We want the biaxial strain in the (001) plane at which the volume per atom of Ge7Sn (Pmm2) comes to 26.025 Å³, give or take 0.060 Å³. Calculations with PBE in GPAW 26.7.0 should tell us. We can run the calculations at -1.6, -0.8, 0, +0.8 and +1.6 % and at no other settings.

Starting point: 0 %, which gives 25.393 Å³. So far the result is too low. We know that stretching a crystal usually gives it more volume, so that points to +1.6 % as the next setting. It gives 25.991 Å³. The search ends here, since this is within the tolerance. Total: two runs.